### Finding the strain along [110] under uniaxial stress that gives MgZnO2 (P4/mmm) a wanted mean nearest-neighbour distance

Question: what strain along [110] under uniaxial stress gives MgZnO2 (P4/mmm) a mean nearest-neighbour distance of 2.107 Å, within 0.002 Å? Runs at several settings with PBEsol in Quantum ESPRESSO answer it. The calculations are limited to -2.4, -1.6, -0.8 and 0 %, and no other settings are possible.

Starting at 0 %, the value comes out as 2.118 Å. The value so far is too high. Since stretching a crystal usually moves its atoms apart, the next setting should lie on the side that corrects this, so the next run uses −0.8 %. It gives 2.106 Å. With this, the target 2.107 Å is met within the tolerance. The search is complete.